# The pressure at which MoSe2 (P6_3/mmc) attains a chosen volume per atom

Here the question is at which pressure the volume per atom of MoSe2 (P6_3/mmc) comes to 19.139 Å³ (within 0.070 Å³). Calculations with LDA in CP2K 2026.2 provide the answer. Runs are available at 0, 1, 2 and 4 GPa and at no other settings.

Our first calculation was done at 0 GPa. It yields 19.678 Å³. The value so far is too high. Since pressure lowers the volume per atom, the next run moved to 2 GPa, which gave 18.937 Å³. The linear estimate based on the last two runs is about 1.5 GPa. Running at 1 GPa, the nearest setting on offer, gives 19.265 Å³. The target of 19.139 Å³ is bracketed by the results for 1 GPa and 2 GPa, adjacent settings, but both miss the tolerance. The best available choice is 1 GPa, giving 19.265 Å³. Drawing a straight line between the two results, the target would be reached at about 1.4 GPa.

For reference, every run discussed so far is collected below in the order it was made.

```
pressure (GPa)  volume per atom (Å³)
0                             19.678
2                             18.937
1                             19.265
```